Tuning the volume per atom of WTeSe (P-6m2) by biaxial strain in the (0001) plane

Question: at which biaxial strain in the (0001) plane does the volume per atom of WTeSe (P-6m2) reach 22.9 Å³, within 0.1 Å³? Calculations with PBE+D3(BJ) in GPAW are used to answer it. Only the following settings can be checked: 0, +1, +2 and +3 %.

Starting at 0 % yields 21.8 Å³. The value so far is too low. Since stretching a crystal usually gives it more volume, the next run moves to +2 %, which gives 22.5 Å³. The next setting comes from a straight line through the last two runs, which hits the target at roughly +3.1 %. Nearest available is +3 %, with 22.9 Å³. The result meets the target (22.9 Å³) within tolerance. Search complete.

All runs described above are listed below in the order they were made.

| strain (%) | volume per atom (Å³) |
|---|---|
| 0 | 21.8 |
| 2 | 22.5 |
| 3 | 22.9 |